Using VASP 6.6.1 with PBE, candidates from 10 films with (110) faces that contain tin are calculated one by one until the density of states near the Fermi level matches 0.429 states/eV per atom within 0.020 states/eV per atom. The table below lists the mean nearest-neighbour distance of every candidate, taken from earlier calculations.

```json
[
  {"candidate": "Ni2PtSn(110)", "crystal structure": "–", "film": "8 Å, Sn at the surface", "mean nearest-neighbour distance (Å)": 2.606},
  {"candidate": "TiCo2Sn(110)", "crystal structure": "Heusler", "film": "4.3 Å", "mean nearest-neighbour distance (Å)": 2.370},
  {"candidate": "In3Sn2(110)", "crystal structure": "C2/m", "film": "9.2 Å", "mean nearest-neighbour distance (Å)": 3.088},
  {"candidate": "CuSn4(110)", "crystal structure": "Ccce", "film": "8.5 Å", "mean nearest-neighbour distance (Å)": 2.702},
  {"candidate": "Ni3Sn2Sb2(110)", "crystal structure": "C2/m", "film": "7.7 Å", "mean nearest-neighbour distance (Å)": 2.550},
  {"candidate": "ZnFeNiSn(110)", "crystal structure": "P4mm", "film": "4.3 Å", "mean nearest-neighbour distance (Å)": 2.484},
  {"candidate": "LaAu2Sn(110)", "crystal structure": "Heusler", "film": "7.7 Å", "mean nearest-neighbour distance (Å)": 3.086},
  {"candidate": "Ni2AuSn(110)", "crystal structure": "Heusler", "film": "4.4 Å", "mean nearest-neighbour distance (Å)": 2.621},
  {"candidate": "LuAuSn(110)", "crystal structure": "half-Heusler", "film": "9.4 Å", "mean nearest-neighbour distance (Å)": 2.847},
  {"candidate": "InAuSn(110)", "crystal structure": "I4mm", "film": "4.7 Å", "mean nearest-neighbour distance (Å)": 2.953}
]
```

Among films with (110) faces that contain tin, earlier results show that a larger mean nearest-neighbour distance mostly goes with a lower density of states near the Fermi level. We use this to choose the next candidate.

As a first candidate, TiCo2Sn(110) gives 0.970 states/eV per atom.

That is too high, so the next candidate should have a larger mean nearest-neighbour distance: InAuSn(110), with 2.953 Å. It gives 0.506 states/eV per atom.

Next, a linear estimate from the last two results gives a mean nearest-neighbour distance of about 3.050 Å, so LaAu2Sn(110) (3.086 Å) is calculated. It gives 0.523 states/eV per atom.

For LaAu2Sn(110), the value moved the wrong way. The mean nearest-neighbour distance alone does not decide the outcome, so we keep going. Since the result is too high, we pick a crystal with a larger mean nearest-neighbour distance, namely In3Sn2(110) (3.088 Å), and get 0.411 states/eV per atom.

The search among the candidates therefore ends with this crystal, whose result lies within the tolerance.